Calculations with PBE+D4 in CP2K 2026.2 were used to determine the thickness of a film with (110) faces for which CdSe (zinc blende) reaches a band gap of 1.414 eV, within 0.030 eV. The available runs are restricted to 4.3, 6.5, 8.7 and 10.9 Å, and intermediate settings were not computed.

A first calculation at 4.3 Å yields 1.961 eV. With the first run at an extreme setting giving too high a value, there was only one way to go, and 6.5 Å was run next, giving 1.508 eV.

Since the value moved toward the target without reaching it, we went on to 8.7 Å, which yields 1.414 eV. The target, 1.414 eV, is thus reached within the tolerance after three runs, and the search ends.